For InN (wurtzite), the aim is a distance to the site's neighbours of 2.195 Å, within 0.002 Å, and the share of N replaced by C needed for it is sought through calculations with PBE in VASP. Runs could be performed at 0, 5.56, 12.5 and 25 % and at no other settings.

Starting at 5.56 %, the value obtained is 2.190 Å.

This is too low, and one run does not show which way to go, so a second run is made at 12.5 %. It gives 2.195 Å.

That result is within the tolerance, and no further runs were needed.